We want to find the pressure at which LiAl2Ni (Heusler) has a volume per atom of 12.52 Å³, within 0.04 Å³. The runs are done with PBE in Quantum ESPRESSO. Keep in mind that calculations are available only at 0, 2, 4 and 8 GPa, so the answer has to be one of these settings.

A first run at 0 GPa gives 12.76 Å³. So far the result is too high. Recall that pressure lowers the volume per atom. Following that, we try 2 GPa next and obtain 12.52 Å³. That is within the tolerance, which ends the search after two runs.